Which of the crystals that contain selenium has the required effective electron mass

Among 14 crystals that contain selenium, we seek one whose effective electron mass is 0.202 mₑ, to within 0.040 mₑ. Each candidate is calculated in turn with r2SCAN+D3(BJ), using VASP. All structures entered the calculations in the form obtained from an earlier relaxation with r2SCAN.

The table below lists the band gap of the candidates, as obtained in earlier calculations.

<table>
<tr><th>candidate</th><th>band gap (eV)</th></tr>
<tr><td>Cd5Te2SeS2 (R3m)</td><td>0.44</td></tr>
<tr><td>Ge4Se7S (C2)</td><td>2.06</td></tr>
<tr><td>LuAgSeS (I4_1md)</td><td>1.23</td></tr>
<tr><td>Zn2Cd2SeS3 (R3m)</td><td>0.97</td></tr>
<tr><td>Zn3HgSe2S2 (Pmm2)</td><td>1.13</td></tr>
<tr><td>RbBSe3 (P2_1/c)</td><td>1.88</td></tr>
<tr><td>Cd3HgSe2S2 (Pmm2)</td><td>0.72</td></tr>
<tr><td>Cd5Te4Se (I-4)</td><td>1.09</td></tr>
<tr><td>Zn5PbSe6 (P3m1)</td><td>0.74</td></tr>
<tr><td>Si3SnSe7S (P1)</td><td>2.27</td></tr>
<tr><td>Cd4TeSe2S (Pmm2)</td><td>0.83</td></tr>
<tr><td>Mg3HgSe2S2 (Pmm2)</td><td>1.84</td></tr>
<tr><td>Si2Sn2Se7S (P1)</td><td>2.03</td></tr>
<tr><td>SiSn3Se7S (P1)</td><td>1.98</td></tr>
</table>

Earlier results for crystals that contain selenium show that those with a larger band gap mostly have a larger effective electron mass as well. This guides the choice of the next candidate.

For Cd5Te2SeS2, the first candidate, the effective electron mass is found to be 0.099 mₑ. Too low a value calls for a larger band gap. The next candidate is Cd3HgSe2S2, at 0.72 eV, and it yields 0.083 mₑ. Contrary to the guide, the value for Cd3HgSe2S2 departs from the target. The band gap does not account for everything, and the search is continued. As the result is too low, we proceed to Cd4TeSe2S, whose band gap of 0.83 eV is larger. The calculation gives 0.099 mₑ. The value lies below the target, which points to a crystal with a larger band gap. For Zn2Cd2SeS3, with 0.97 eV, the result is 0.153 mₑ. A straight line through the last two results puts the target at a band gap of about 1.10 eV. Of the remaining candidates, Cd5Te4Se comes nearest (1.09 eV), and it gives 0.089 mₑ. The result for Cd5Te4Se has moved away from the target, contrary to the rule of thumb. Evidently the band gap is not all that determines the outcome. The search continues. As the result is too low, we proceed to LuAgSeS, whose band gap of 1.23 eV is larger. The calculation gives 0.239 mₑ. The calculation for LuAgSeS gives 0.239 mₑ, within the tolerance of the target, and the search is complete after six runs.